# Screening crystals of space group I-42m that contain nitrogen by Young's modulus

Which of 8 crystals of space group I-42m that contain nitrogen has a Young's modulus of 224.1 GPa, within 10.0 GPa? We calculate the Young's modulus with PBEsol in VASP 6.6.1, one candidate at a time. Each candidate already has a calculated formation energy. The values are these:

```
candidate    formation energy (eV/atom)
Al2GaBN4                        -1.1123
Al4CN2O                         -1.3776
Al4SeCN2                        -0.7669
Al4CSN2                         -0.9100
BeAl2SiN4                       -1.3994
K2Li2HfTiN4                     -0.9540
CsKY2Cd2N4                      -0.4175
HfZnGa2N4                       -0.7728
```

Earlier results for crystals of space group I-42m that contain nitrogen show a trend: as the formation energy grows, the Young's modulus mostly falls. This trend steers the choice of the next candidate.

1. The candidate HfZnGa2N4 goes first and gives 178.4 GPa.
2. The result stays under the target. The next candidate, Al4CSN2, has a lower formation energy (-0.9100 eV/atom) and gives 223.5 GPa.

The value falls within the tolerance, which makes this the crystal the search looks for.